This section records a search for the shear strain between [100] and [010] that brings the minimum direct gap of Bi2Sb2Te5Se (R3m) to 0.56 eV, with a tolerance of 0.01 eV. All runs use HSE06@PBE in GPAW 26.7.0. All crystal structures were relaxed beforehand with r2SCAN+D3(BJ). Calculations are available only at the following settings: 0, +1.5, +3 and +4.5 %.

Starting at 0 %, the result is 0.59 eV. With the first value too high at an end of the available range, all remaining settings lie on one side of it. Next comes +3 %, at which the result is 0.53 eV. A linear estimate from the last two runs puts the target at about +1.5 %. The closest setting available is +1.5 %, and it gives 0.58 eV. Neither +1.5 % nor +3 %, which are neighbouring settings, gives a result within the tolerance, although the target of 0.56 eV lies between their values. The better of the pair is +1.5 %, giving 0.58 eV. Interpolating linearly, the target would be met at about +2.1 %.